This section searches for the biaxial strain in the (010) plane that gives CoIr (Pm) a density of 16.59 g/cm³, within 0.03 g/cm³, using PBE in VASP. In this workflow the setting can take the values -3, -2, -1 and 0 % and nothing in between.

We start at 0 % and obtain 16.13 g/cm³. So far the result is too low, and stretching a crystal usually lowers its density. The search therefore moves to −2 %, on the side that corrects this, and obtains 16.59 g/cm³. The result is within the tolerance, which ends the search.